For BN (wurtzite), the uniaxial strain along z is varied until the volume per atom lies within 0.01 Å³ of 5.86 Å³. The volume per atom at each setting is calculated with LDA in the unnamed plane-wave code. Runs are available only at 0, +1.2, +1.8, +2.4 and +3 %.

At +3 %, the starting point, the result is 5.93 Å³. The current value is too high, and stretching a crystal usually gives it more volume. This points to +1.8 % as the next setting. It gives 5.86 Å³. The value falls inside the tolerance, and the search ends here.